Using VASP and PBEsol, we search for the biaxial strain in the (0001) plane at which Zn2SeS (P3m1) reaches a volume per atom of 21.3 Å³ within 0.1 Å³. Calculations are available only at the following settings: -1.6, -0.8, 0, +0.8 and +1.6 %.

A first calculation at -1.6 % returns 20.3 Å³. The value so far is too low. Because stretching a crystal usually gives it more volume, the next setting should lie on the side this indicates, so we try -0.8 %. It gives 20.6 Å³. Next, a straight line through the two latest points suggests about +1.07 %. The nearest available choice, +0.8 %, yields 21.0 Å³. Fitting a straight line to the last two results puts the target at roughly +2.00 %. Running at +1.6 %, the nearest setting, gives 21.3 Å³. Since this result is within the tolerance of the target, no further run is needed.